## Mean nearest-neighbour distance of MgZn5O6 (P3m1) as a function of strain along [1-100] under uniaxial stress

For MgZn5O6 (P3m1), the strain along [1-100] under uniaxial stress is varied until the mean nearest-neighbour distance is within 0.0004 Å of 1.9725 Å. All runs use PET-MAD-S 1.6 in UPET. The permitted settings are -2, -1, 0, +1 and +2 %. No other values can be requested.

Starting value: 1.9688 Å at 0 %.

The current value is too low. Since stretching a crystal usually moves its atoms apart, the next setting is +1 %, which gives 1.9705 Å.

Fitting a straight line to the last two results puts the target near +2.2 %. The run at +2 %, the closest available setting, gives 1.9727 Å.

That lies within the tolerance, so no further runs are made.

All runs, in chronological order:

| strain (%) | mean nearest-neighbour distance (Å) |
|---|---|
| 0 | 1.9688 |
| 1 | 1.9705 |
| 2 | 1.9727 |